Lattice parameter a screening of crystals with the fluorite structure

We calculate the lattice parameter a of 12 crystals with the fluorite structure one by one with PET-MAD-S 1.6+D3(BJ) in UPET until one lands within 0.100 Å of 5.837 Å.

The mean atomic mass is known beforehand for each candidate:

| candidate | mean atomic mass (u) |
|---|---|
| CaBr2 | 67 |
| MgCl2 | 32 |
| SrCl2 | 53 |
| ZrO2 | 41 |
| BaBr2 | 99 |
| BaCl2 | 69 |
| SrF2 | 42 |
| MgF2 | 21 |
| SiO2 | 20 |
| CaF2 | 26 |
| CdBr2 | 91 |
| CdCl2 | 61 |

For crystals with the fluorite structure, earlier results link a higher mean atomic mass to a larger lattice parameter a in most cases, and the search follows this trend.

The search begins with ZrO2. Its lattice parameter a comes out at 5.070 Å.

That is too low, so the next candidate has a higher mean atomic mass: CdCl2, at 61 u. It gives 6.486 Å.

A linear estimate places the target at about 52 u in mean atomic mass, so we run SrCl2, whose mean atomic mass of 53 u is nearest. The result is 6.951 Å.

Against expectation, SrCl2 shifts the result away from the target. We conclude that mean atomic mass alone does not control it and continue. To bring the value down, we pick a crystal with a lower mean atomic mass, SrF2 at 42 u. It gives 5.776 Å.

That value meets the target, which identifies this crystal and ends the search.